## Matching a wanted lattice parameter a within crystals of the NiAs type

The aim is to find, among 9 crystals of the NiAs type, one with a lattice parameter a of 2.8719 Å to within 0.0500 Å. Each candidate is calculated in turn with rev-vdW-DF2 in Quantum ESPRESSO.

The following table gives the known mean atomic mass for all candidates.

| candidate | mean atomic mass (u) |
|---|---|
| SnSe | 98.84 |
| GeSe | 75.80 |
| SiC | 20.05 |
| BeS | 20.54 |
| BS | 21.44 |
| GeS | 52.34 |
| PbSe | 143.09 |
| NiSe | 68.83 |
| AlN | 20.49 |

Earlier results for crystals of the NiAs type show that those with a higher mean atomic mass mostly have a larger lattice parameter a. This guides the choice of candidates.

First, GeSe: the result is 3.9041 Å. To bring the value down, the next candidate has a lower mean atomic mass. This is SiC at 20.05 u, giving 2.8687 Å. This is within the tolerance, so this crystal is the one sought.